The objective was a volume per atom of 19.727 Å³ (tolerance 0.010 Å³) for Be3Cd3SeS5 (P3m1), adjusted through the strain along [0001] under uniaxial stress. Runs were done in VASP 6.6.1 with PBEsol. Runs were possible only at -1, 0, +1 and +2 %.

Run one was done at 0 % and gave 19.661 Å³. It was known that stretching a crystal usually gives it more volume. As the current value was too low, the search moved to +2 %, which gave 19.801 Å³. The last two runs, joined by a straight line, indicated about +0.9 %. At +1 %, the closest available, the result was 19.728 Å³. That value lay within the tolerance, and the search was closed.